# Adjusting the uniaxial stress of LaAlS3 (R-3c) by varying the strain along [1-100] under uniaxial stress

This section shows how the strain along [1-100] under uniaxial stress needed for a uniaxial stress of −1.05 GPa in LaAlS3 (R-3c) can be found by calculation. We accept a deviation of 0.30 GPa and use r2SCAN in VASP. It should be kept in mind that runs are possible at -3, -1.5, +1.5 and +3 % and at no other settings.

At −3 %, the calculated value is −2.62 GPa. Our result is too low, and we use what is known to decide the next step. As more stretching needs more tensile stress, the appropriate setting is −1.5 %. With it we obtain −1.15 GPa. The result meets the target of −1.05 GPa within the tolerance, and no further runs are needed.